Al3GaSb3P (Amm2) and the share of Sb replaced by As needed for a target lattice parameter a

To find where the lattice parameter a of Al3GaSb3P (Amm2) comes to 4.011 Å, within 0.010 Å, we vary the share of Sb replaced by As and calculate each setting with PBE in Quantum ESPRESSO. Only the settings 0, 33.3, 66.7 and 100 % are available for calculation.

The search opens at 66.7 % with a result of 4.099 Å. This exceeds the target. A second setting, 100 %, tells us more: it gives 4.016 Å. That meets the target of 4.011 Å within the tolerance, so no further runs are needed.